The question here is which of 8 crystals that contain germanium has a band gap of 2.36 eV, within 0.09 eV. We calculate the band gap for one candidate at a time, using PW91 in PySCF. The crystal structures had been relaxed with PBE before these calculations. For every candidate we already know the mean atomic mass, as listed below.

```
candidate    structure  mean atomic mass (u)
Si5Ge             P31m                 35.51
W2Si3Ge           Amm2                 87.43
SiGeCSO             Cc                 32.16
ZrGeO4            Cmmm                 37.98
RbKAl2Ge2O8         P3                 32.27
SiGe                Pm                 50.36
SiGe7            P-43m                 67.06
Si5Ge3           P-43m                 44.79
```

In crystals that contain germanium, as earlier results show, the band gap mostly decreases as the mean atomic mass becomes higher. This served as our guide in the search.

We start with Si5Ge3, which gives 0.68 eV. The result is below the target. We therefore pick SiGeCSO, whose mean atomic mass is lower at 32.16 u, and obtain 2.31 eV. This crystal therefore meets the requirement, which completes the search after two runs.